At which thickness of a film with (100) faces does the band gap of KAg2AsO4 (I-42m) reach 1.325 eV, within 0.020 eV? Calculations with r2SCAN+D4 in the unnamed plane-wave code answer this. Only the settings 5.9, 8.8, 11.8 and 14.7 Å are available for calculation.

At 11.8 Å, the calculation returns 0.980 eV. The value falls short, but a single point gives no direction. A second run at 5.9 Å yields 1.319 eV. That is within the tolerance, so the search stops here.